### A band gap to order: picking from crystals of space group Amm2

Which of 8 crystals of space group Amm2 has a band gap of 1.9 eV, within 0.1 eV? To find out, the band gap is calculated with PBEsol+D3 in GPAW, one candidate at a time. Before these calculations, the crystal structures were relaxed with PBE. The mean atomic mass of every candidate is already known and listed below.

```
candidate  mean atomic mass (u)
Mg3ZnO4                      25
MgCd2PbO4                    65
MgZn3O4                      36
In4Sb3P                     107
AlIn3P2N2                    58
CaZn3Te4                     93
MgCd2SnO4                    54
CaZn3Se4                     69
```

A pattern from earlier results for crystals of space group Amm2 helps here: those whose mean atomic mass is higher mostly have a band gap that is smaller. The search starts with MgCd2SnO4, whose band gap turns out to be 0.8 eV. The result lies below the target. We move to a crystal with a lower mean atomic mass, Mg3ZnO4 (25 u), and get 2.4 eV. A linear estimate from the last two results points to a mean atomic mass near 34 u. The closest remaining candidate is MgZn3O4, with 36 u, and its result is 1.2 eV. Mg3ZnO4 gave the closest result, 2.4 eV, but it does not settle the question. The runs so far and the rule guiding the search suggest that the crystal in question would have a mean atomic mass from 25 u to 36 u. No untried candidate falls within those bounds, so the search ends here without a hit.